Which of 10 crystals of two elements has a band gap of 5.32 eV, within 0.20 eV? The band gap is calculated with r2SCANh in VASP, one candidate at a time. Earlier calculations provide the volume per atom of all candidates. They are listed here.

```json
[
  {"candidate": "SrO", "structure": "rock salt", "volume per atom (Å³)": 17.2},
  {"candidate": "KBr", "structure": "CsCl type", "volume per atom (Å³)": 31.4},
  {"candidate": "PtSe2", "structure": "CdI2 type", "volume per atom (Å³)": 22.0},
  {"candidate": "KCl", "structure": "zinc blende", "volume per atom (Å³)": 43.1},
  {"candidate": "CdTe", "structure": "zinc blende", "volume per atom (Å³)": 35.3},
  {"candidate": "CdSe", "structure": "zinc blende", "volume per atom (Å³)": 28.9},
  {"candidate": "KBr", "structure": "rock salt", "volume per atom (Å³)": 35.9},
  {"candidate": "RbCl", "structure": "rock salt", "volume per atom (Å³)": 36.1},
  {"candidate": "NaI", "structure": "rock salt", "volume per atom (Å³)": 33.7},
  {"candidate": "CaSe", "structure": "zinc blende", "volume per atom (Å³)": 35.3}
]
```

For crystals of two elements, earlier results link the volume per atom to the band gap: where the volume per atom is larger, the band gap is mostly larger. The choice of candidates follows this. The first candidate is RbCl, with a band gap of 6.25 eV. With the value too high, the next candidate is KBr (CsCl type), with a smaller volume per atom (31.4 Å³). It yields 5.39 eV. This crystal meets the target of 5.32 eV, so the search stops here.